The task is to pick from 8 crystals that contain cobalt one whose Sommerfeld coefficient is 12.8 mJ/(K²·mol of atoms), to within 0.4 mJ/(K²·mol of atoms). I run PBEsol+DMFT calculations in w2dynamics 1.1.5 on the bands of Quantum ESPRESSO 7.5 for one candidate after another. The structures used here had already been relaxed with PBEsol. DMFT describes the paramagnet at 600 K.

Here is the quasiparticle mass enhancement of each candidate as known from earlier calculations.

<table>
<tr><th>candidate</th><th>mass enhancement</th></tr>
<tr><td>Co8Pt (I4/mmm)</td><td>2.17</td></tr>
<tr><td>Co7Pt (Fm-3m)</td><td>2.31</td></tr>
<tr><td>Sc2CoSn (P4/mmm)</td><td>1.49</td></tr>
<tr><td>CoRu5Sn6 (C2/m)</td><td>1.92</td></tr>
<tr><td>CoIr2Ru (Cm)</td><td>1.48</td></tr>
<tr><td>Co6NiPd (Pmm2)</td><td>2.28</td></tr>
<tr><td>TiCo3 (Cu3Au type)</td><td>1.63</td></tr>
<tr><td>Co3Ni2 (P-3m1)</td><td>2.08</td></tr>
</table>

Among crystals that contain cobalt, a larger quasiparticle mass enhancement has mostly gone with a larger Sommerfeld coefficient in earlier results, and this guides my choice.

First I calculate Co6NiPd: 16.5 mJ/(K²·mol of atoms). Too high. I move to a smaller quasiparticle mass enhancement and choose Co3Ni2 (2.08), which gives 13.1 mJ/(K²·mol of atoms). With this I have found the crystal for the target of 12.8 mJ/(K²·mol of atoms) after two runs.